## Determination of the share of In replaced by Al that sets the density of Ga2In6Te3Se5 (Pm)

The aim is to find the share of In replaced by Al at which Ga2In6Te3Se5 (Pm) has a density of 5.446 g/cm³, within 0.070 g/cm³. The density is calculated with r2SCAN+D3(BJ) in GPAW 26.7.0. The available settings are restricted to 0, 16.7, 66.7, 83.3 and 100 %.

A first calculation at 83.3 % gives 4.362 g/cm³. The value is too low. With a single run the direction is unknown, so a second run follows at 16.7 %, giving 5.246 g/cm³.

A straight line through the two latest results gives about 2 %. The nearest setting that can be used is 0 %. It gives 5.468 g/cm³. The value is within the tolerance. The search ends.